Tuning the share of Pd replaced by Pt to reach a chosen Young's modulus in ScPdSb (half-Heusler)

Here is the question. At which share of Pd replaced by Pt does the Young's modulus of ScPdSb (half-Heusler) reach 142.56 GPa, within 1.00 GPa? We answer it with r2SCAN calculations in the unnamed plane-wave code. Nothing between the listed points is computed. The available settings are 0, 25, 50, 75 and 100 %.

The first run is at 75 %. It gives 149.36 GPa. We are above the target. To learn which way to move, we run at 100 %. The result is 155.75 GPa. A linear estimate from the last two points puts the target near 48 %. We run at 50 %, the closest available setting. That gives 143.11 GPa. That result falls inside the tolerance. The search ends here, with three runs in total.

All the runs are collected in the table that follows. The order is the order in which they were made.

```
share replaced (%)	Young's modulus (GPa)
75	149.36
100	155.75
50	143.11
```